Finding the biaxial strain in the (100) plane that sets the mean nearest-neighbour distance of W2MoSi6 (C222)

For W2MoSi6 (C222), the biaxial strain in the (100) plane is changed until the mean nearest-neighbour distance is 2.62 Å, within 0.01 Å. All runs are done with PBE in GPAW 26.7.0. Only the values 0, +0.8, +1.6 and +2.4 % can be sampled in the calculations.

We start at 0 %. The result is 2.57 Å. The value is too low at this point. We moved to +0.8 %, since stretching a crystal usually moves its atoms apart. The new value is 2.59 Å. The value moved toward the target but did not reach it. The next run goes further, to +1.6 %. It gives 2.60 Å. The direction was right, but the step was too small. A run further on, at +2.4 %, gives 2.62 Å. This meets the target of 2.62 Å within the tolerance. The search ends.